We're looking among 11 crystals that contain aluminium for one with a band gap of 1.995 eV, give or take 0.200 eV. Each candidate is calculated with mBJ in VASP 6.6.1, one after the other. Before these calculations, the crystal structures had already been relaxed with PBEsol.

For each candidate the mean atomic mass is already available, as listed below.

| candidate | structure | mean atomic mass (u) |
|---|---|---|
| BaZrAl2O6 | R32 | 38 |
| LaAlO3 | cubic perovskite | 43 |
| GaAl3N4 | P3m1 | 26 |
| Al2GaB3N6 | Cm | 20 |
| AlIn2N3 | Cm | 50 |
| AlPO4 | P-42_1m | 20 |
| Li2AlGaO4 | C2/m | 22 |
| Al2B3P5 | Cm | 24 |
| Al2B2Sb3P | Fmm2 | 59 |
| Al5GaSb4P2 | Cm | 63 |
| YAl3N4 | Cmmm | 28 |

So for crystals that contain aluminium, the earlier results suggest a rule: when the mean atomic mass is higher, the band gap is mostly smaller. We use that to pick candidates.

Let's begin with GaAl3N4. Its band gap is 4.390 eV.

Since that's too high, we look for a higher mean atomic mass. For LaAlO3 the mean atomic mass is 43 u, and the result is 4.243 eV.

Too high. We go to a higher mean atomic mass and take Al2B2Sb3P, whose mean atomic mass is 59 u. That gives 0.343 eV.

Fitting a straight line through the last two results gives a mean atomic mass near 52 u. We pick AlIn2N3, at 50 u, the nearest one left, and get 1.600 eV.

We've now done four runs, and it's worth stepping back. The pattern in the results, together with the search rule, points to a mean atomic mass between 43 u and 50 u. When we check the candidates we haven't run yet, none of them has a value there. So we stop here without a match, and the closest result remains 1.600 eV for AlIn2N3.